Among 10 crystals of three elements, one with a maximum zone-centre phonon frequency without LO shift of 699.30 cm⁻¹ within 20.00 cm⁻¹ is sought. Candidates are calculated one after the other with PBE using VASP 6.6.1. The volume per atom of each candidate is known from earlier calculations and is listed in the following table.

| candidate | structure | volume per atom (Å³) |
|---|---|---|
| ScAlN2 | P4/mmm | 10.2 |
| Ga2BAs3 | P3m1 | 20.4 |
| YNbO4 | Cmmm | 13.5 |
| Al5AsP4 | I-4 | 21.4 |
| MgZnO2 | R3m | 12.3 |
| Si4GeC5 | I-4m2 | 10.8 |
| ZrSiO4 | I4_1/amd | 11.2 |
| NiPdSi4 | P4/mmm | 14.9 |
| Mg3HgS4 | P3m1 | 24.0 |
| V4CN3 | Cmmm | 8.8 |

Earlier results for crystals of three elements show that those with a larger volume per atom mostly have a lower maximum zone-centre phonon frequency without LO shift. This tendency guides the choice of candidates here.

As the first candidate, NiPdSi4 is calculated, yielding a maximum zone-centre phonon frequency without LO shift of 345.17 cm⁻¹. Since the result falls short of the target, the next candidate is chosen with a smaller volume per atom. This is V4CN3, with a volume per atom of 8.8 Å³, and its calculation yields 713.01 cm⁻¹. As this value is within the tolerance of the target, the search is concluded, and this crystal is the one sought.